Biaxial strain in the (0001) plane as a handle on the volume per atom of LiNbNCl (P-6m2)

The goal is a volume per atom of 13.163 Å³, within 0.030 Å³, for LiNbNCl (P-6m2). The setting to adjust is the biaxial strain in the (0001) plane, and each run uses r2SCAN+D3(BJ) in the unnamed code. Runs can only be set up at the following settings: 0, +0.8, +1.6 and +2.4 %.

The search begins at +2.4 %, which gives 13.537 Å³. So far the result is too high, and it is known that stretching a crystal usually gives it more volume. The search therefore continues with +1.6 % and obtains 13.348 Å³. The last two runs, joined by a straight line, point to about +0.82 %. At +0.8 %, the nearest setting available, the result is 13.159 Å³. The target of 13.163 Å³ is now met within the tolerance, and the search is complete.

For reference, here are the runs just described, listed in the order in which they were done.

```
strain (%)  volume per atom (Å³)
2.4                       13.537
1.6                       13.348
0.8                       13.159
```